The aim here is to find the biaxial strain in the (100) plane that gives Sr2ZrNbO6 (I4/m) an in-plane stress of 7.061 GPa, within 0.800 GPa. I ran the calculations with LDA in SIESTA 5.4.2. The available settings are -2.4, -1.2, +1.2 and +2.4 %. No runs are possible between or beyond these values.

My first run was at +1.2 %. It gave 3.929 GPa.

The current value is too low. More stretching needs more tensile stress, so I chose +2.4 % as the next setting. It gave 7.487 GPa. Since this lies within the tolerance, no further runs were needed. The search took two runs in total.